Which of 13 crystals that contain lead has a minimum direct gap of 1.445 eV within 0.050 eV? Candidates are calculated one after the other with LDA in Elk. The calculations were performed on structures previously relaxed with r2SCAN.

The table below gives the mean atomic mass for each candidate.

| candidate | structure | mean atomic mass (u) |
|---|---|---|
| Pb2SeS | R-3m | 131.4 |
| CsPbBr3 | cubic perovskite | 116.0 |
| ScNbPb2O6 | P4/mmm | 64.8 |
| TaPbNO2 | P4/mmm | 86.8 |
| CsPbI3 | cubic perovskite | 144.2 |
| PbTiO3 | cubic perovskite | 60.6 |
| PbSe | rock salt | 143.1 |
| CdPbSe2 | P6_3mc | 119.4 |
| Pb3Se2S | Immm | 135.3 |
| CdPbSe2 | P-4m2 | 119.4 |
| Pb3Te2Se | I4/mmm | 159.3 |
| Pb2SeS | P4/mmm | 131.4 |
| SiPbO3 | cubic perovskite | 56.7 |

Among crystals that contain lead, a higher mean atomic mass has mostly been found together with a smaller minimum direct gap in earlier results. This trend is used to select candidates. The first candidate is Pb2SeS (R-3m). Its minimum direct gap comes out as 0.288 eV. Too low. Moving to a lower mean atomic mass, the next run is TaPbNO2 (mean atomic mass 86.8 u), with a result of 0.563 eV. Since the value is below the target, PbTiO3 is chosen next for its lower mean atomic mass of 60.6 u. It yields 1.570 eV. From a straight line through the two most recent results, the target lies at a mean atomic mass of about 63.9 u. The next run is therefore ScNbPb2O6 (mean atomic mass 64.8 u), giving 1.416 eV. With 1.416 eV, ScNbPb2O6 meets the target. No further candidates are calculated.